Our question is this: which share of Zn replaced by In brings the lattice parameter a of MgZn2O3 (Cm) to 11.87 Å, to within 0.02 Å? To find out, we run calculations with PBEsol in the unnamed code. For this question, the runs are limited to 0, 8.33, 12.5 and 25 %. Other settings cannot be computed here.

At 25 %, the first calculation gives 12.14 Å.

Here is what we know so far: the first run used the end of the range, and its value is too high. The remaining settings all lie on one side of it. Trying 12.5 % next, we get 11.93 Å.

Following a straight line through the last two runs, the target should be at about 8.9 %. So we try 8.33 %, the nearest available setting, and get 11.88 Å.

We have hit the target of 11.87 Å closely enough, so no more runs are needed. In total the search took three runs.